This search looks for the biaxial strain in the (110) plane that gives ScSb (rock salt) a mean nearest-neighbour distance of 2.902 Å. The tolerance is 0.001 Å. Each run uses PBEsol in GPAW. Settings are fixed in advance. They are -1, -0.5, 0, +0.5 and +1 %, and runs are possible at these only.

A first calculation at −0.5 % gives 2.884 Å. So far the result is too low. Since stretching a crystal usually moves its atoms apart, the search moves to 0 %. That run gives 2.898 Å. The value moved toward the target but stopped short. So the next run goes further, to +1 %. The result is 2.902 Å. This lies within the tolerance. The search took three runs.